### Adjusting the biaxial strain in the (001) plane to set the density of Mn4Zn5Ni (Cmmm)

Using PBEsol in Quantum ESPRESSO 7.5, we look for the biaxial strain in the (001) plane that gives Mn4Zn5Ni (Cmmm) a density of 7.987 g/cm³, within 0.006 g/cm³. Calculations are available only at the following settings: 0, +1, +2 and +3 %.

Starting at 0 %, we find 8.108 g/cm³. It helps here to recall that stretching a crystal usually lowers its density. The value obtained so far is too high, so the next run uses +2 %, on the side this indicates, and yields 8.043 g/cm³. The last two runs, joined by a straight line, point to roughly +3.7 %. At +3 %, the nearest available setting, the result is 7.989 g/cm³. That is within the tolerance, and the search stops here.